Determination of the pressure at which SrRuO3 (cubic perovskite) attains a specified volume per atom

The aim is a volume per atom of 12.333 Å³ (tolerance 0.040 Å³) for SrRuO3 (cubic perovskite), to be reached by adjusting the pressure. All runs are carried out with VASP at the PBE level. Runs are limited to the following settings: 0, 3, 6 and 12 GPa.

A first calculation is made at 0 GPa, with the result 12.551 Å³. The current value being too high, the next setting is taken on the side indicated by the fact that pressure lowers the volume per atom. At 6 GPa, 12.112 Å³ is found. The last two runs, joined by a straight line, put the target at roughly 3.0 GPa. The run is made at 3 GPa, the nearest available setting, and gives 12.317 Å³. The tolerance is met, and no further runs are needed. In all, three runs were made.